Finding the biaxial strain in the (001) plane that gives AlP (zinc blende) the wanted density

Which biaxial strain in the (001) plane gives AlP (zinc blende) a density of 2.374 g/cm³, within 0.004 g/cm³? Calculations with PET-MAD-S 1.6 in UPET 0.3.1 settle this. The workflow accepts only -1.2, 0, +1.2 and +2.4 % as settings, so the answer has to come from this list.

We start at 0 % and get 2.344 g/cm³.

With the value too low, we turn to -1.2 %, because stretching a crystal usually lowers its density. This run gives 2.374 g/cm³. The result falls within the tolerance, and we stop after two runs.